# Matching a required band gap among crystals of three elements

The search is for a crystal among 11 crystals of three elements whose band gap is 5.41 eV, within 0.20 eV. Candidates are calculated one at a time with HSE06 in the unnamed code.

Below, each candidate is listed with its mean atomic mass, which is already known.

| candidate | structure | mean atomic mass (u) |
|---|---|---|
| Al2SbP | Pmc2_1 | 52 |
| Sr2SO | P4/mmm | 56 |
| MgO2H2 | P-3m1 | 12 |
| CsHgCl3 | cubic perovskite | 88 |
| NH4I | P4/nmm | 24 |
| GaAlN2 | P3m1 | 31 |
| KZnF3 | cubic perovskite | 32 |
| GaBAs2 | I-42d | 58 |
| CdAl2O4 | spinel | 33 |
| Tl3AsS4 | Pnma | 102 |
| Al2GaP3 | I-4m2 | 36 |

Earlier results for crystals of three elements show that those with a higher mean atomic mass mostly have a smaller band gap. This relation guides the choice among the candidates.

The calculation for the first candidate, Sr2SO, yields 3.41 eV.

Since the value is too low, GaAlN2 is chosen next for its lower mean atomic mass of 31 u. It yields 4.24 eV.

Too low a result calls for a lower mean atomic mass. The choice falls on MgO2H2, whose mean atomic mass is 12 u, and it gives 6.16 eV.

A straight line through the last two results suggests a mean atomic mass near 19 u. NH4I, at 24 u, is the nearest remaining candidate and yields 4.68 eV.

Taken together, the results and the rule that guided the search place the wanted crystal at a mean atomic mass between 12 u and 24 u. None of the candidates not yet computed falls in this interval, so the search ends without a match. The closest result is that of NH4I, at 4.68 eV.